Biaxial strain in the (001) plane needed to reach a target minimum direct gap in MgGeO3 (Pnma)

Using HSE06@PBE in GPAW, we determine at which biaxial strain in the (001) plane the minimum direct gap of MgGeO3 (Pnma) comes to 4.52 eV, within 0.01 eV. The crystal structures were relaxed beforehand with PBEsol, a different method from the one used for the values here. The data set covers the settings -0.5, 0, +0.5 and +1 % and no others.

At -0.5 %, the starting point, the result is 4.76 eV. The search began at one boundary of the settings, where the value proved too high. Moving to the only side left, it tries +0.5 % and finds 4.61 eV.

The last two results, joined by a straight line, reach the target at about +1.10 %. Taking the nearest available setting, +1 %, gives 4.52 eV. The value of 4.52 eV at +1 % meets the target of 4.52 eV, so the search is complete after three runs.